This search covers 13 crystals of three elements. The target is an effective electron mass of 1.452 mₑ, with a tolerance of 0.050 mₑ, and I calculate the candidates singly with r2SCAN in VASP 6.6.1. Before choosing, I collected the band gap of each candidate from earlier calculations, as shown in the following table.

| candidate | band gap (eV) |
|---|---|
| MgGeN2 (R-3m) | 3.030 |
| Zn4TeSe3 (P-43m) | 1.575 |
| Ta4Ag2O11 (R-3c) | 2.819 |
| ZrHfO4 (P2_1) | 4.245 |
| Mg4CdO5 (I-4m2) | 2.350 |
| Rb2PtI6 (Fm-3m) | 0.605 |
| Al3InP4 (Amm2) | 1.698 |
| AlInO3 (I4/mcm) | 1.349 |
| Zn4Te3Se (P-4m2) | 1.613 |
| TiGeO4 (R-3m) | 4.535 |
| Be4Te3Se (P-4m2) | 2.303 |
| Si5GeP8 (Cc) | 0.789 |
| AlIn4Sb5 (R3m) | 0.315 |

I used a trend from earlier results for crystals of three elements. Those with a larger band gap mostly also have a larger effective electron mass.

I started with TiGeO4. Its effective electron mass comes out as 3.388 mₑ. Above target, so the next candidate is Al3InP4, with a smaller band gap of 1.698 eV. It gives 0.332 mₑ. A straight line through the last two results puts the target at a band gap of about 2.738 eV. Of the remaining candidates, Ta4Ag2O11 comes nearest (2.819 eV), and it gives 0.505 mₑ. Since the result is too low, I moved to ZrHfO4, whose band gap is larger at 4.245 eV. The result is 1.453 mₑ. I therefore ended the search here, since this is the crystal I set out to find.